The minimum direct gap across crystals with the wurtzite structure and the search for a chosen value

Calculations with MS2 in GPAW 26.7.0 are used to search 10 crystals with the wurtzite structure for one whose minimum direct gap comes to 4.41 eV, allowing a deviation of 0.10 eV, with one candidate calculated at a time. The crystal structures used in these calculations had previously been relaxed with PBEsol. Already known for each candidate is the mean atomic mass, which the following table lists.

| candidate | mean atomic mass (u) |
|---|---|
| CdSe | 95.7 |
| ZnO | 40.7 |
| SiGe | 50.4 |
| CdTe | 120.0 |
| AlN | 20.5 |
| GaP | 50.3 |
| SiC | 20.0 |
| AlSb | 74.4 |
| AlP | 29.0 |
| AlAs | 51.0 |

For crystals with the wurtzite structure, earlier results indicate that a higher mean atomic mass mostly comes with a smaller minimum direct gap. This relation is used to direct the search.

The first crystal calculated is ZnO, which gives 0.73 eV. The result lies below the target, so the next candidate should have a lower mean atomic mass. This is SiC, whose mean atomic mass is 20.0 u, and it yields 4.39 eV. The search therefore ends with this crystal, which matches the target of 4.41 eV after two runs.